The question here is which biaxial strain in the (001) plane gives HfO2 (P2_1/c) a strain normal to the plane of −1.56 %, within 0.20 %, and we settled it with PBE calculations in Quantum ESPRESSO. Calculations are available only at -2, -1, +1 and +2 %, so the answer is limited to these settings.

A first calculation at +1 % yields −0.87 %.

Given that a crystal that is stretched in a plane usually gets thinner across it, a value that is too high points toward +2 %, and the run there gave −1.66 %.

That settles it: +2 % gives −1.66 %, which meets the target.